## Finding the right biaxial strain in the (110) plane for a target maximum zone-centre phonon frequency without LO shift in Li2S (antifluorite)

At which biaxial strain in the (110) plane does the maximum zone-centre phonon frequency without LO shift of Li2S (antifluorite) come to 405 cm⁻¹, within 1 cm⁻¹? I tried to answer this with PBEsol calculations in GPAW. The settings available to me were limited to -1.5, 0, +1.5 and +3 %.

My first run, at +3 %, gives 377 cm⁻¹. Because I had started at an extreme setting and fallen short, there was only one direction left to go. I moved to +1.5 % and obtained 382 cm⁻¹. I moved the right way but fell short, so next came -1.5 %, which gives 405 cm⁻¹. This falls within the tolerance, and I stopped there.